**Volume per atom of GeSn (zinc blende) versus share of Ge replaced by C: search for a target value**

The aim is to find the share of Ge replaced by C at which the volume per atom of GeSn (zinc blende) reaches 16.457 Å³, within 0.700 Å³. Calculations with PW91 in VASP 6.6.1 are used. Only the settings 0, 25, 50, 75 and 100 % are accessible to the calculations.

The run at 50 % comes first and gives 22.746 Å³. The value is too high. With a single run the direction is unclear, so a second run is made at 75 %. It gives 19.559 Å³.

A linear estimate from the last two runs gives about 99 %. The closest setting available is 100 %, which yields 16.614 Å³. The result meets the target of 16.457 Å³ within tolerance, so the search stops here, after three runs.